LDA calculations in FLEUR MaX-R8.1, one candidate at a time, are used to find which of 13 crystals of the NiAs type has a Fermi velocity of 4.46 ×10⁵ m/s to within 0.20 ×10⁵ m/s. Before the calculations, each structure was relaxed using PBEsol. Known mean atomic mass of each candidate:

\begin{tabular}{lr}
\hline
candidate & mean atomic mass (u) \\
\hline
HgTe & 164.1 \\
MnSi & 41.5 \\
NiBi & 133.8 \\
CoSi & 43.5 \\
TiSb & 84.8 \\
MoS & 64.0 \\
CoB & 34.9 \\
TiS & 40.0 \\
NiSb & 90.2 \\
MnBi & 132.0 \\
NbAs & 83.9 \\
NiAs & 66.8 \\
PtB & 102.9 \\
\hline
\end{tabular}

The choice of candidates follows a trend seen earlier for crystals of the NiAs type. Those with a higher mean atomic mass mostly have a higher Fermi velocity.

The first candidate is NbAs. Its Fermi velocity comes out as 2.58 ×10⁵ m/s.

The result is too low. Moving to a higher mean atomic mass, MnBi at 132.0 u gives 4.52 ×10⁵ m/s.

The result is close enough to 4.46 ×10⁵ m/s, and the search ends with this crystal.